## A search among films that contain indium for a crystal with a given ionisation energy

Among 13 films that contain indium, we seek one whose ionisation energy equals 5.47 eV within 0.06 eV. The ionisation energy is computed with PBE in VASP 6.6.1, for a single candidate per run.

The table below lists the band gap of each candidate, known from earlier calculations.

| candidate | crystal structure | film | band gap (eV) |
|---|---|---|---|
| GaInBiAs(11-20) | R3m | 6.7 Å | 0.25 |
| Al2InP3(010) | Imm2 | 12.0 Å | 1.12 |
| Ga3InP4(11-20) | P3m1 | 7.9 Å | 1.72 |
| Ga5In10As11P4(11-20) | – | 11 Å, P at the surface | 0.67 |
| AlInCu2O4(10-10) | P-3m1 | 5.4 Å | 0.60 |
| Al3Ga2InSb6(10-10) | P31m | 13.3 Å | 0.79 |
| Sc3InN4(11-20) | R-3m | 6.5 Å | 0.98 |
| GaInAs2(100) | C2 | 14.8 Å | 0.54 |
| Y2ScInN4(100) | I4/mmm | 11.9 Å | 0.34 |
| ScGaIn2O6(11-20) | P-6m2 | 6.9 Å | 1.55 |
| LaInO3(001) | Pnma | 5.8 Å | 2.31 |
| AlIn4As2P3(11-20) | R3m | 6.3 Å | 0.65 |
| In5As4P(100) | I-4m2 | 4.3 Å | 1.45 |

The choice is guided by earlier results for films that contain indium. In those, crystals with a larger band gap mostly show a higher ionisation energy.

We begin with In5As4P(100). Result: 5.12 eV. The value falls short of the target. A candidate with a larger band gap is Ga3InP4(11-20) (1.72 eV), and its result is 5.49 eV. Hence this crystal is the one we set out to find, and the search ends.